## Target elastic constant C11: a search across crystals of space group P6_3/mmc that contain nitrogen

The aim of this search is an elastic constant C11 of 295 GPa within 7 GPa among 8 crystals of space group P6_3/mmc that contain nitrogen. The elastic constant C11 of each candidate was calculated individually with SevenNet-l3i5 in SevenNet.

Each candidate's mean nearest-neighbour distance was already available from earlier calculations. I list them here.

```
candidate  mean nearest-neighbour distance (Å)
TiMnN2                                  2.0481
Hf2SN2                                  2.2571
Ti3GaN2                                 2.2042
TiMoN2                                  2.1588
GaWN2                                   2.1736
Ti3AlN2                                 2.2117
Hf4AlN3                                 2.3458
Ti3InN2                                 2.2445
```

For crystals of space group P6_3/mmc that contain nitrogen, earlier calculations show that the elastic constant C11 mostly falls as the mean nearest-neighbour distance rises: a larger mean nearest-neighbour distance usually comes with a lower elastic constant C11. This guided my choice.

1. For the first candidate, Ti3AlN2, the calculation gives 334 GPa.
2. Because this is too high, I picked Hf2SN2 next, with a larger mean nearest-neighbour distance (2.2571 Å). The calculation yields 267 GPa.
3. Drawing a straight line through the two most recent results gives a mean nearest-neighbour distance of roughly 2.2381 Å. I therefore calculated Ti3InN2 (2.2445 Å), the nearest candidate left, and obtained 305 GPa.

Based on the results so far and the rule that guided the search, the crystal I was looking for should have a mean nearest-neighbour distance between 2.2445 Å and 2.2571 Å. None of the candidates I had not yet tried falls in that range, so I ended the search after three runs. The closest result was that of Ti3InN2, with 305 GPa.